We seek the biaxial strain in the (111) plane at which BAs (zinc blende) attains a volume per atom of 13.33 Å³ to within 0.05 Å³, determining it through GFN1-xTB calculations in tblite 0.8.0. Because runs can be performed only at -2.4, -1.2, 0, +1.2 and +2.4 %, the discussion that follows is confined to these settings.

The opening run is made at 0 % and returns 13.06 Å³. The result so far was too low, and since stretching a crystal usually gives it more volume, the next run used +2.4 %, which gave 13.60 Å³. A linear estimate based on the two latest runs gives roughly +1.2 %, and the calculation at the closest available setting, +1.2 %, returns 13.33 Å³. This value is within the tolerance of the target, so no further runs were needed, and the search was complete after three runs.